## Finding a target density among crystals that contain indium

Question: which of 11 crystals that contain indium has a density of 11.5 g/cm³, within 0.2 g/cm³? Method: r2SCAN in the unnamed code, one candidate per run.

The table below gives the known mean atomic mass of every candidate.

| candidate | structure | mean atomic mass (u) |
|---|---|---|
| YSc2In3N6 | Imm2 | 50.6 |
| Ta3In5 | Im-3m | 139.6 |
| InSbTe4 | Cmmm | 124.5 |
| Ga2InBi3N6 | P3m1 | 80.4 |
| In2CdO4 | spinel | 58.0 |
| AlInO3 | Cm | 38.0 |
| In4Ag3 | I4/mmm | 111.8 |
| InNiAu2Sn2 | Immm | 134.1 |
| In4SeS3 | Pm-3m | 79.3 |
| BaIn2AuGe | I4mm | 127.3 |
| ZnIn2Se4 | I-4 | 87.3 |

Earlier data on crystals that contain indium link the mean atomic mass to the density. A higher mean atomic mass there mostly means a higher density. This directs the search. YSc2In3N6 is calculated first. It gives 6.7 g/cm³. Below the target. The search turns to BaIn2AuGe, whose mean atomic mass is 127.3 u, a higher value. Its result is 8.1 g/cm³. The result is below the target. The next candidate should have a higher mean atomic mass. Ta3In5, at 139.6 u, gives 11.6 g/cm³. This crystal is the one sought. The search ends.